Here we search for the pressure at which the lattice parameter a of Al2Cu (I4/mcm) equals 5.88 Å to within 0.01 Å, using PBEsol in VASP 6.6.1. We can only run the calculation at 0, 2.5, 5 and 7.5 GPa.

We start at 0 GPa, which gives 6.00 Å. With the value too high at this point, the physics helps: pressure usually shortens the lattice parameters. Following that, the next setting is 2.5 GPa, which gave 5.95 Å. Following a straight line through the last two runs, the target falls at about 6.0 GPa. So the next run is at 5 GPa, the nearest available setting, giving 5.91 Å. Drawing a straight line through the last two results puts the target at about 6.9 GPa. We run at 7.5 GPa, the closest setting available, and get 5.88 Å. That falls within the tolerance, which finishes the search after four runs.